At what biaxial strain in the (11-20) plane does the mean nearest-neighbour distance of AlGa2InSb4 (R3m) come to 2.673 Å? A result within 0.002 Å is accepted, and each run is made with PET-OMAD-S in UPET 0.3.1. The settings at which a calculation may be performed are restricted to -1, 0, +1 and +2 %.

At +1 %, the calculation yields 2.685 Å.
It is known that stretching a crystal usually moves its atoms apart. With the current value too high, the setting is therefore moved to 0 %, and 2.672 Å is obtained.
This value is accepted, as it lies within the tolerance of the target.
If the results are interpolated, exactly 2.673 Å is expected at about +0.08 %.